The Fermi velocity of crystals of space group P3m1 and the search for a target value

Among 14 crystals of space group P3m1, we looked for a Fermi velocity of 7.6 ×10⁵ m/s, within 0.2 ×10⁵ m/s. The Fermi velocity was computed with LDA in VASP 6.6.1 for one candidate at a time.

The table lists the mean atomic mass of each candidate, which was already known.

```
candidate,mean atomic mass (u)
InNiAuSn,122.3
LiBTe2,68.2
NiIrRu2,113.3
InAuSeS,105.7
HfMoAsC,90.3
TaNbCN,75.0
NiAuSnSb,124.0
MnSiSb2,81.6
GaAuSe2,106.2
NbVC,52.0
LuCoTeSe,110.1
ZrMoCN,53.3
RuPbAsP,103.5
HfCuN2,67.5
```

We guided the choice by a trend seen in earlier results for crystals of space group P3m1. Those with a higher mean atomic mass mostly show a higher Fermi velocity.

LuCoTeSe was calculated first. It gives 3.3 ×10⁵ m/s. The value is too low. The next candidate, InNiAuSn, has a higher mean atomic mass of 122.3 u and gives 7.8 ×10⁵ m/s. Its value matches 7.6 ×10⁵ m/s within the tolerance, so this crystal is the one we looked for.